## Biaxial strain in the (010) plane needed for a target mean nearest-neighbour distance in HfTi2N3 (C2/m)

Target: a mean nearest-neighbour distance of 2.125 Å for HfTi2N3 (C2/m), within 0.001 Å. Setting varied: biaxial strain in the (010) plane. Method: PET-OMat-S in UPET 0.3.1. Values are available at -1, -0.5, 0, +0.5 and +1 %. Other settings have no entries.

The first run, at 0 %, gives 2.119 Å.

The last value was too low. It is known that stretching a crystal usually moves its atoms apart. The next run therefore uses +0.5 %, and the result is 2.123 Å.

The last step helped, but not enough. Next is +1 %. It gives 2.126 Å.

The target is met within the tolerance. The search ends after three runs.

By interpolation between the runs, the value 2.125 Å lies at about +0.833 %.